Dependence of the volume per atom of Zr4Al2SbP (Pm) on biaxial strain in the (001) plane

For Zr4Al2SbP (Pm), the biaxial strain in the (001) plane is sought at which the volume per atom equals 19.39 Å³, with a tolerance of 0.04 Å³. The values are obtained from calculations with PBEsol in VASP 6.6.1. Calculations can be performed only at the following settings: -1.5, 0, +1.5 and +3 %.

The first run, at 0 %, gives 19.11 Å³.

It is known that stretching a crystal usually gives it more volume. As the value at this stage is too low, the search proceeds to +3 %, which gives 19.67 Å³.

A straight line through the last two runs reaches the target at about +1.5 %. The nearest available setting is +1.5 %, which gives 19.38 Å³.

The result is therefore close enough to the target of 19.39 Å³, and the search ends after three runs.